At which shear strain between [1-100] and [0001] does the minimum direct gap of LiNbO3 (R3c) reach 5.415 eV, within 0.009 eV? We answer this with calculations using HSE06@PBE in GPAW. All structures had first been relaxed with PBE. The properties were then calculated with another method. Runs can be done at 0, +2.25, +4.5 and +6.75 %, and at no other setting.

Starting at 0 %, the calculation gives 5.501 eV. The result of the first run, made at the edge of the range of settings, was above the target. This leaves settings on one side only. Of these, +2.25 % is run next, with the result 5.411 eV. The result meets the target of 5.415 eV within the tolerance. The search stops here.